This search goes through 11 crystals of space group C2/m, calculating the band gap of each in turn with PBE+D3(BJ) in the unnamed code, until one reaches 0.82 eV within 0.08 eV. The formation energy of each candidate is known from earlier calculations, as listed below.

```
candidate,formation energy (eV/atom)
ZrHf2S6,-1.6882
TaMoSe4,-0.7356
Ga4GeO8,-1.8453
IrBr3,-0.4811
InBiTe3,-0.2240
WMoS4,-0.9906
InS,-0.6127
BiBr,-0.6150
Bi2Sb2Te3S3,-0.2639
PtSnSe2S2,-0.4131
LiAsBr4,-1.0124
```

Earlier results for crystals of space group C2/m show that those with a higher formation energy mostly have a smaller band gap. This guides the choice. For PtSnSe2S2, the first candidate, the band gap is 0.24 eV. With the value too low, TaMoSe4 is tried next for its lower formation energy of −0.7356 eV/atom. Result: 0.00 eV. Contrary to the rule of thumb, TaMoSe4 takes the result away from the target, showing that formation energy is not the whole story. Searching continues. Since the result falls short of the target, LiAsBr4 follows, with a lower formation energy of −1.0124 eV/atom, and yields 1.94 eV. Linear estimate: a formation energy near −0.8526 eV/atom. The closest remaining candidate is WMoS4 at −0.9906 eV/atom, which yields 0.81 eV. This is the crystal that was looked for. It meets 0.82 eV, and the search needed four runs.